Among 11 crystals that contain oxygen, a Young's modulus of 113.08 GPa, within 10.00 GPa, is sought. Each candidate is calculated in turn with PBEsol in Quantum ESPRESSO. Earlier calculations provide the formation energy listed below for each candidate.

```
candidate   structure  formation energy (eV/atom)
CsRbBr2O6         R3m                     -0.7245
WO3            P4/nmm                     -2.1830
ZrSiO4         I4_1/a                     -3.1968
Rb2KTaO8        I-42m                     -1.4878
WO2            rutile                     -1.9453
InCu3Rh2O6       C2/m                     -0.8302
CaZn3O4          R-3m                     -1.7484
BPO4              I-4                     -2.4064
BaSr2O3         P-3m1                     -2.7284
Ba2TiSnO6        P4mm                     -2.7694
LiBiO3            R3c                     -1.2385
```

Earlier results for crystals that contain oxygen show that a higher formation energy mostly goes with a lower Young's modulus. This guides the choice of candidates.

The search starts with ZrSiO4, which gives 286.07 GPa. The value lies above the target, so WO2 is chosen for its higher formation energy, -1.9453 eV/atom. It yields 401.30 GPa. The result for WO2 moved away from the target, against the rule of thumb, so formation energy is not all that counts. Being above the target, the result points toward a higher formation energy, so we calculate CsRbBr2O6 (-0.7245 eV/atom) and find 27.40 GPa. The last two results, joined by a straight line, suggest a formation energy of about -1.0042 eV/atom. The nearest candidate still available is InCu3Rh2O6 at -0.8302 eV/atom. It gives 111.61 GPa. The result is within the tolerance. This crystal is the one sought, found after four runs.